The question is which of 11 crystals of space group P3m1 has a density of 7.737 g/cm³, within 0.100 g/cm³. I calculate the density for one candidate at a time with MACE-MPA-0+D3(BJ) in MACE 0.3.16.

Known beforehand is the mean atomic mass of each candidate, as listed here:

\begin{tabular}{lr}
\hline
candidate & mean atomic mass (u) \\
\hline
Si2PbC3 & 50 \\
MoSeS & 69 \\
Al3AsP2 & 36 \\
MgHgS2 & 72 \\
AlSiCN & 20 \\
SiSeS & 46 \\
Mg3Cd3Se5S & 70 \\
Mg2Cd4SeS5 & 61 \\
Si3CO8 & 19 \\
MgZn3O4 & 36 \\
WMoSe3S & 91 \\
\hline
\end{tabular}

In earlier results for crystals of space group P3m1, the ones with a higher mean atomic mass have mostly shown a higher density. This guides which candidate I try next.

For the first candidate, AlSiCN, the result is 3.250 g/cm³.

Since the result falls short of the target, I choose MgHgS2, with a higher mean atomic mass of 72 u. It yields 4.961 g/cm³.

With the result below the target, I go to a higher mean atomic mass and calculate WMoSe3S (91 u). It gives 7.704 g/cm³.

This is the crystal sought. The search is complete.